Question: which of 9 crystals that contain thallium has an effective electron mass of 0.23 mₑ, within 0.01 mₑ? The effective electron mass is calculated with PBEsol in FLEUR MaX-R8.1, one candidate at a time. The structures were relaxed beforehand with r2SCAN, a different method.

The table lists the band gap of each candidate, as known from earlier calculations.

```
candidate                  band gap (eV)
InTlTeS4 (I-4)                     1.006
TlPbI3 (cubic perovskite)          1.263
ZnTlF3 (cubic perovskite)          3.826
Tl2SiF6 (Fm-3m)                    4.782
TlAgTe (P4/nmm)                    0.344
Tl2TeS4 (I4/m)                     0.858
TlSbO3 (R-3)                       2.562
NaTlO2 (R-3m)                      0.659
KTl2Bi3S6 (C2/m)                   0.789
```

Since a larger band gap has mostly meant a larger effective electron mass for crystals that contain thallium in earlier results, the next candidate is picked by its band gap.

First up is Tl2TeS4, at 0.34 mₑ.

To come down, the next choice is TlAgTe, whose band gap of 0.344 eV is smaller. It gives 0.15 mₑ.

Linear estimate: a band gap of about 0.560 eV. Nearest remaining candidate NaTlO2 (0.659 eV), result 0.23 mₑ.

This crystal is the one the search was looking for.